Target: a density of 11.249 g/cm³ ± 0.020 g/cm³ for Y2Re4SiGeC2 (Amm2). Runs with PBEsol in VASP vary the biaxial strain in the (001) plane until the target is met. Runs are possible only at -1.6, -0.8, 0, +0.8 and +1.6 %.

At 0 %, the first result is 11.159 g/cm³.

The current result is too low. It is known that stretching a crystal usually lowers its density. This points to -1.6 %, which gives 11.358 g/cm³.

A straight line through the last two results puts the target at roughly -0.72 %. At -0.8 %, the nearest setting available, the value is 11.259 g/cm³.

The value falls within the tolerance. No further run is needed.

The table below lists all runs in the order in which they were made.

| strain (%) | density (g/cm³) |
|---|---|
| 0 | 11.159 |
| -1.6 | 11.358 |
| -0.8 | 11.259 |